**Searching crystals of two elements for a target mean nearest-neighbour distance**

Which of 14 crystals of two elements has a mean nearest-neighbour distance of 2.506 Å, within 0.030 Å? We calculate the mean nearest-neighbour distance for one candidate at a time with PET-OMAD-S in UPET.

The mean atomic mass of every candidate is already known and is listed below.

| candidate | structure | mean atomic mass (u) |
|---|---|---|
| AuPt | Fd-3m | 196.03 |
| BaSi2 | R-3m | 64.50 |
| Tl2Te5 | I4/m | 149.54 |
| V2N | R-3m | 38.63 |
| Ta3Sn | Pm-3n | 165.39 |
| Cu3Pt | Cu3Au type | 96.43 |
| SnPb | R-3m | 162.95 |
| CdO | P4_2/mnm | 64.20 |
| SiSe2 | P3_221 | 62.01 |
| PtSe | rock salt | 137.03 |
| Al2Ru | P4/mmm | 51.68 |
| LiAg7 | Fm-3m | 95.25 |
| In3Os | P4_2/mnm | 133.67 |
| Ag3Pt | Cu3Au type | 129.67 |

Earlier results for crystals of two elements suggest a rule. Those with a higher mean atomic mass mostly show a larger mean nearest-neighbour distance, and this steers the choice.

The search begins with Cu3Pt, which gives 2.592 Å.

Since the value is above the target, the next choice is BaSi2, whose mean atomic mass is lower at 64.50 u. The result is 2.759 Å.

BaSi2 went the wrong way relative to the target. The mean atomic mass does not tell the whole story, so the search continues. Since the value is above the target, the next choice is V2N, whose mean atomic mass is lower at 38.63 u. The result is 1.972 Å.

The last two results, joined by a straight line, point to a mean atomic mass near 56.18 u. Running Al2Ru, whose mean atomic mass of 51.68 u is the nearest among those left, gives 2.525 Å.

The search ends with this crystal, which meets the target after four runs.